This search looks for the uniaxial strain along z that brings the band gap of SiO2 (P3_221) to 5.56 eV, within 0.01 eV, using PBE in the unnamed plane-wave code. Runs are possible only at 0, +0.75, +1.5, +2.25 and +3 %.

Starting at 0 %: 5.68 eV. First run at an end of the range: too high. Remaining settings all lie on one side, and +0.75 % is next, with 5.66 eV. Moving further in the same direction, to +2.25 %, gives 5.60 eV. The last two runs give a linear estimate of about +3.25 %. Nearest available: +3 %, with 5.57 eV. This is within the tolerance, so the search ends.